The aim is to establish the strain along [0001] under uniaxial stress for which the transverse strain of ZrTi2N3 (P-3m1) lies within 0.050 % of -0.430 %. To this end, runs at several settings were made with rev-vdW-DF2 in CP2K. The available settings are restricted to -1.5, -0.75, +0.75 and +1.5 %, and no intermediate values can be computed.

Starting at -0.75 %, one obtains 0.231 %. The value obtained so far is too high. Since a crystal that is stretched in one direction usually shrinks across it, the next run is made at +0.75 %, which gives -0.226 %.

Drawing a straight line through the two most recent results, one expects the target at roughly +1.42 %. At +1.5 %, the nearest setting to this, the value is -0.447 %. With -0.447 % at +1.5 %, the target is met after three runs.

For reference, every run is collected below in the order of execution.

```
strain (%)  transverse strain (%)
-0.75                       0.231
0.75                       -0.226
1.5                        -0.447
```